# Finding the share of Si replaced by Ge that gives NiSi2 (fluorite) a target heat capacity at 300 K

The question here is at which share of Si replaced by Ge the heat capacity at 300 K of NiSi2 (fluorite) reaches 23.5 J/(K·mol of atoms), within 0.1 J/(K·mol of atoms), and we answer it with r2SCAN calculations in VASP. Because runs can only be done at 0, 37.5, 50, 75 and 100 %, the question has to be settled at one of these settings.

Starting from 100 %, the result is 24.4 J/(K·mol of atoms). Since the extreme setting we began with gave a value that was too high, the search could only proceed in one direction. Running 50 % next gave 23.3 J/(K·mol of atoms).

Since the results at 50 % and 100 % bracket the target, we try 75 %, which lies between them, and get 23.8 J/(K·mol of atoms). The search ends without a setting that meets the tolerance. The target of 23.5 J/(K·mol of atoms) lies between the results for the neighbouring settings 50 % and 75 %, but neither comes close enough. The nearer of the two is 50 %, with 23.3 J/(K·mol of atoms), and a straight line between the two results reaches the target at about 60 %.